Target: volume per atom of In2AsP (R3m) at 26.59 Å³ ± 0.08 Å³. Variable: biaxial strain in the (10-10) plane. Method r2SCAN, program VASP 6.6.1. Runs are available only at -1.5, 0, +1.5 and +3 %.

Initial setting +1.5 %, result 27.61 Å³. −1.5 % was chosen next because stretching a crystal usually gives it more volume and the value so far is too high. It gives 26.58 Å³.

This is within the tolerance around the target of 26.59 Å³, so the search ends here after two runs. For reference: 26.59 Å³ exactly at about −1.47 % (interpolated).